Here it is shown how one of 16 nitrogen interstitials can be found with a defect formation energy within 0.2 eV of 3.0 eV. Each calculation is made with PBE in Quantum ESPRESSO and covers a single candidate. Earlier calculations have provided the maximum shift of a host atom of all candidates. They are collected in the following table.

| candidate | crystal structure | defect | max. shift of a host atom (Å) |
|---|---|---|---|
| Si3N4 | P6_3/m | N interstitial, cell of 29 atoms | 0.8 |
| NbV2N3 | P-6m2 | N interstitial, cell of 25 atoms | 0.6 |
| Ta5Si3 | P6_3/mcm | N interstitial, cell of 33 atoms | 0.1 |
| YScGaN3 | P3m1 | N interstitial, cell of 25 atoms | 0.5 |
| Fe3Pd | Cu3Au type | N interstitial, cell of 33 atoms | 0.1 |
| LaAuGe | P6_3mc | N interstitial, cell of 25 atoms | 0.5 |
| AlRu | CsCl type | N interstitial, cell of 33 atoms | 0.3 |
| SrPd2 | cubic Laves | N interstitial, cell of 25 atoms | 0.3 |
| AlN | zinc blende | N interstitial, cell of 55 atoms | 0.6 |
| Rh3W | P6_3/mmc | N interstitial, +1% biaxial strain in the (0001) plane, cell of 25 atoms | 0.1 |
| CuPt | R-3m | N interstitial, cell of 33 atoms | 0.1 |
| TaN | WC type | N interstitial, cell of 37 atoms | 0.6 |
| Ni | R-3m | N interstitial, +1.6% biaxial strain in the (111) plane, cell of 28 atoms | 0.1 |
| TiRu | CsCl type | N interstitial, cell of 33 atoms | 0.4 |
| Ti2N | P4_2/mnm | N interstitial, cell of 25 atoms | 0.1 |
| Ru | fcc | N interstitial, cell of 28 atoms | 0.1 |

For nitrogen interstitials, the maximum shift of a host atom and the defect formation energy have mostly risen together in earlier results: a larger maximum shift of a host atom went with a higher defect formation energy. The next candidate is chosen on this basis.

The search is started with the N interstitial in Ti2N. Its defect formation energy comes out as 2.6 eV.

A larger maximum shift of a host atom should bring the value up, so the N interstitial in AlRu is chosen, with 0.3 Å. Its result is 0.7 eV.

With the N interstitial in AlRu, the search has moved away from the target, contrary to the rule of thumb. Maximum shift of a host atom is thus only a rough guide, and further candidates are tried. A larger maximum shift of a host atom should bring the value up, so the N interstitial in YScGaN3 is chosen, with 0.5 Å. Its result is 3.0 eV.

With this crystal the target is reached, so no further candidates need to be calculated.